Which of the crystals that contain germanium has the wanted minimum direct gap

Among 11 crystals that contain germanium, I looked for one with a minimum direct gap of 1.529 eV, within 0.100 eV. I calculated the minimum direct gap with AM05 in Quantum ESPRESSO, one candidate at a time. The structures used here had already been relaxed with r2SCAN. For all candidates the mean atomic mass was known beforehand, as listed here.

```
candidate       structure  mean atomic mass (u)
Mg3ZnSi2Ge2O12         P1                  26.6
HfTiGe2O8             I-4                  41.6
HfTiGe2O8            C2/m                  41.6
Sc2GeTe4            I-4m2                  96.1
HfGa4Si2GeO14          Cm                  36.8
GaGe2SbTe5             Cm                 108.3
Y3GeN3O2             Fmm2                  45.9
Ge3Se4O2               P1                  62.9
ZrHfGe2O8             I-4                  45.2
BaGe6N8              Imm2                  45.7
HfIn4Si2GeO14          Cm                  45.0
```

Earlier results show that, among crystals that contain germanium, a higher mean atomic mass mostly goes with a smaller minimum direct gap. This guided which candidate I tried next. I calculated HfIn4Si2GeO14 first. The result was 2.492 eV. The value lies above the target, so I went on to Ge3Se4O2, whose mean atomic mass is higher (62.9 u). It gave 1.527 eV. Since this result is within the tolerance, I stopped here. This is the crystal the search was for.